Among 9 crystals that contain magnesium, we want the one that reaches a band gap of 5.0 eV, within 0.1 eV. We compute the band gap with BLYP in SIESTA 5.4.2, one crystal after another. Before these calculations, we relax the crystal structures with a different method, PBEsol.

The mean atomic mass is known for each crystal, and we list it below:

| candidate | mean atomic mass (u) |
|---|---|
| MgSiO3 (R-3) | 20.08 |
| Mg5ZnO6 (Cmmm) | 23.57 |
| MgCr2O4 (spinel) | 27.47 |
| MgZnGa4O8 (F-43m) | 35.47 |
| MgSc4ZnO8 (F-43m) | 28.39 |
| Mg2SiO4 (P-3m1) | 20.10 |
| Mg2GeO4 (P-3m1) | 26.46 |
| Mg2SnO4 (P-3m1) | 33.05 |
| MgZn3O4 (P3m1) | 35.56 |

Among crystals that contain magnesium, a higher mean atomic mass mostly goes with a smaller band gap, judging by earlier results. That guides our choice here.

First up is Mg2SnO4. It comes out at 2.2 eV. The result is below the target, so we go for a lower mean atomic mass. With Mg5ZnO6, at 23.57 u, we get 3.1 eV. Since we're below the target, we try MgSiO3, with its lower mean atomic mass of 20.08 u. It gives 6.3 eV. Fitting a straight line to the last two results, we land at a mean atomic mass of roughly 21.50 u. Among those left, Mg2SiO4 is closest with 20.10 u, and it gives 4.9 eV. This crystal meets 5.0 eV, and we need to look no further.